The question is which of 8 crystals with the cubic perovskite structure that contain oxygen has a density of 7.2 g/cm³, within 0.1 g/cm³. I calculated candidates one at a time using r2SCAN+rVV10 in VASP. Known mean atomic mass of the candidates:

| candidate | mean atomic mass (u) |
|---|---|
| MoPbO3 | 70 |
| LaAlO3 | 43 |
| HfSnO3 | 69 |
| BaTaO3 | 73 |
| SrGeO3 | 42 |
| RbWO3 | 63 |
| LaAgO3 | 59 |
| SrCrO3 | 38 |

Among crystals with the cubic perovskite structure that contain oxygen, a higher mean atomic mass has mostly gone with a higher density in earlier results, so I let that guide which candidate to try. The first candidate is MoPbO3, and its density comes out as 9.2 g/cm³. Since the result is above the target, I picked LaAlO3, with a lower mean atomic mass of 43 u. Its result is 6.6 g/cm³. Since the result is below the target, I picked LaAgO3, with a higher mean atomic mass of 59 u. Its result is 7.4 g/cm³. After three runs, the search ends without a match. Going by the results so far and the rule I used to pick candidates, the crystal I am after should have a mean atomic mass between 43 u and 59 u, but none of the untried candidates falls in that range. The closest I got was LaAgO3, at 7.4 g/cm³.